Finding the pressure that gives LuScSi2O7 (C2) the wanted mean nearest-neighbour distance

For LuScSi2O7 (C2), we search for the pressure that gives a mean nearest-neighbour distance of 1.718 Å within 0.001 Å, calculating each setting with r2SCAN in VASP 6.6.1. Keep in mind that calculations are available only at 0, 2, 4 and 8 GPa, so the answer has to be one of these settings.

A first run at 0 GPa gives 1.723 Å.

So far the result is too high. Recall that pressure usually brings the atoms closer together. Following that, we try 2 GPa next and obtain 1.718 Å.

This is within the tolerance, so the search stops here.